Target: band gap equal to 2.265 eV within 0.200 eV, among 15 crystals of three elements. Method rev-vdW-DF2, code Quantum ESPRESSO, one candidate per run. Geometries come from an earlier relaxation with PBEsol. For guidance, the known mean atomic mass of every candidate is listed below.

\begin{tabular}{lrr}
\hline
candidate & structure & mean atomic mass (u) \\
\hline
Pd2RuBi3 & R-3c & 157 \\
Nb2VW3 & Cmmm & 131 \\
Rb2TiCl6 & Fm-3m & 48 \\
SrPd2Sb2 & I4/mmm & 109 \\
SnClF & P4/nmm & 58 \\
AlBP2 & R3m & 25 \\
ZrTiGe2 & Pmmn & 71 \\
CaClF & P4/nmm & 32 \\
TiSiC2 & P6\_3mc & 25 \\
Ti4WN5 & Immm & 45 \\
ZrSiO4 & Cmmm & 31 \\
TiWN2 & P-6m2 & 65 \\
KBrO3 & P2\_1/m & 33 \\
GeSn5C4 & R3m & 71 \\
AlBN2 & R3m & 16 \\
\hline
\end{tabular}

In crystals of three elements, the mean atomic mass and band gap have mostly moved in opposite directions in earlier results: a higher mean atomic mass, a smaller band gap. That is used to pick the next candidate. The calculated band gap of AlBN2, the first candidate, is 3.166 eV. Too high. Moving to a higher mean atomic mass, I ran KBrO3 (mean atomic mass 33 u) and got 4.237 eV. For KBrO3 the value moved away from the target. The tendency with mean atomic mass does not hold here. Since the value is too high, a higher mean atomic mass is needed. ZrTiGe2, with 71 u, gives 0.000 eV. Fitting a line through the last two results gives a mean atomic mass of roughly 51 u. Of the remaining crystals, Rb2TiCl6 comes closest with 48 u, and gives 2.127 eV. That is close enough to 2.265 eV to be within the tolerance, so this crystal is the one sought.